Target: a minimum direct gap of 1.72 eV for MgZnO2 (P3m1), within 0.01 eV. Variable: pressure. Method: PBEsol in FLEUR MaX-R8.1. The available settings are limited to 0, 2.5, 5 and 10 GPa.

The search begins at 2.5 GPa, with a result of 1.76 eV.
The result exceeds the target, but one point does not fix the direction. Second run at 0 GPa: 1.72 eV.
The result lies within tolerance. Total: two runs.